### The volume per atom of LaTiSO2 (P4/mmm) as a function of pressure

The question here: at what pressure does the volume per atom of LaTiSO2 (P4/mmm) reach 13.7 Å³, within 0.1 Å³? We answer it with SevenNet-l3i5 calculations in SevenNet. Calculations can be done at 0, 4, 8 and 12 GPa and at no other settings.

At 0 GPa, the first result is 15.1 Å³. So far the result is too high. We know that pressure lowers the volume per atom. That points us to 8 GPa, and this run gives 14.1 Å³. A linear estimate from the last two points puts the target near 11.2 GPa, so we run at 12 GPa, the closest setting, and get 13.7 Å³. This lands close enough to 13.7 Å³, and we stop.

Here are all of these runs together, in the order in which we did them.

```
pressure (GPa)  volume per atom (Å³)
0                               15.1
8                               14.1
12                              13.7
```